### A crystal with a set minimum direct gap among crystals of space group R-3m

Goal: among 10 crystals of space group R-3m, one with a minimum direct gap of 1.1 eV, within 0.1 eV. Candidates run one by one with PBEsol in Quantum ESPRESSO. From earlier calculations, the candidates have the following formation energies.

\begin{tabular}{lr}
\hline
candidate & formation energy (eV/atom) \\
\hline
GaIn3Cd2O8 & -1.5633 \\
BaZnF4 & -2.8983 \\
ScZn2Al3O8 & -2.7428 \\
ScAlCO & -1.7660 \\
MgSnN2 & -0.4265 \\
ZnSnN2 & 0.1547 \\
Y6ScGaN8 & -1.6533 \\
Li4IN & -0.7248 \\
LiAu3O2 & -0.4218 \\
Si7Ge & 0.0057 \\
\hline
\end{tabular}

Among crystals of space group R-3m, a higher formation energy has mostly gone with a smaller minimum direct gap in earlier results. The choice follows this.

First candidate: ScZn2Al3O8, minimum direct gap 3.6 eV. The result is too high, so Li4IN follows, its formation energy higher at -0.7248 eV/atom. Result 1.9 eV. To bring the result down, Si7Ge was tried, having a higher formation energy of 0.0057 eV/atom. It gives 1.1 eV. This crystal meets the target of 1.1 eV within tolerance. Search ends.